# Selecting from crystals of three elements a crystal with a wanted bulk modulus

Find, among 8 crystals of three elements, one with a bulk modulus of 45.84 GPa within 7.00 GPa. Each candidate is calculated in turn with PET-OMAD-S in UPET.

Start from volume per atom, known for each candidate from earlier calculations.

```
candidate  structure  volume per atom (Å³)
GaInO3           R3c                 11.06
WMo2N3        Cmc2_1                  9.84
SrZn3Cu2      P6/mmm                 16.67
LuInN2          P3m1                 15.78
Hf4Ti3N7        C2/m                 10.57
Mg4HfN4        P-43m                 13.00
Mg2SeS           R3m                 24.28
Mg3ZnO4         Cmmm                  9.46
```

Earlier results for crystals of three elements show volume per atom and bulk modulus mostly moving in opposite directions: a larger volume per atom, a lower bulk modulus. The next candidate is chosen accordingly.

Candidate 1 is Hf4Ti3N7, which gives 258.32 GPa.

To bring the value down, we choose a larger volume per atom. Mg2SeS has 24.28 Å³ and gives 49.79 GPa.

The search ends here: this crystal is the one sought, after two runs.